The strain along [0001] under uniaxial stress at which WS2 (R3m) attains a density of 7.66 g/cm³, within 0.01 g/cm³, is sought through calculations with r2SCAN+rVV10 in VASP. The runs are restricted to -1.5, -1, -0.5 and 0 %.

A first calculation at 0 % yields 7.60 g/cm³.

With the current value too low, the search moves to −0.5 %, because stretching a crystal usually lowers its density. This setting gives 7.63 g/cm³.

By a straight line through the two latest runs, the target lies at about −1.00 %, so −1 % is next, giving 7.66 g/cm³.

This is within the tolerance of the target, and the search ends.